From a set of 12 crystals of space group Pmm2, a crystal with a longitudinal speed of sound of 6.631 km/s, within 0.200 km/s, is to be found by successive PET-MAD-S 1.6 calculations with UPET.

Values of the mean nearest-neighbour distance from earlier calculations are given below for all candidates.

| candidate | mean nearest-neighbour distance (Å) |
|---|---|
| TiIr4RuW2 | 2.677 |
| InCuSeS | 2.389 |
| VWSiC | 2.226 |
| B4SbAsP2 | 2.032 |
| AlCuSeS | 2.310 |
| Hg4SeS3 | 2.582 |
| GaCuSeS | 2.323 |
| TiTaCu6 | 2.525 |
| MgZr2Hf | 3.138 |
| InAuPdPt | 2.826 |
| NbMoCN | 2.202 |
| Cu2AgPt | 2.588 |

Among crystals of space group Pmm2, a lower longitudinal speed of sound has mostly been found together with a larger mean nearest-neighbour distance in earlier work. The selection is guided accordingly.

1. For Hg4SeS3, chosen as the starting candidate, the longitudinal speed of sound is found to be 3.020 km/s.
2. As the result is too low, NbMoCN is calculated next, its mean nearest-neighbour distance of 2.202 Å being smaller. It yields 7.766 km/s.
3. The target is estimated at a mean nearest-neighbour distance of about 2.293 Å by a straight line through the last two points, and AlCuSeS, with 2.310 Å, is the closest remaining choice. It gives 5.299 km/s.
4. Taking a straight line through the preceding two results, a mean nearest-neighbour distance near 2.252 Å is predicted. Among the remaining crystals, VWSiC (2.226 Å) is nearest and yields 6.348 km/s.

The wanted crystal could not be located among the candidates examined. It is inferred from the results and the governing rule that its mean nearest-neighbour distance lies between 2.202 Å and 2.226 Å, a range in which no untried candidate is found. Across the four runs performed, the closest value, 6.348 km/s, was computed for VWSiC.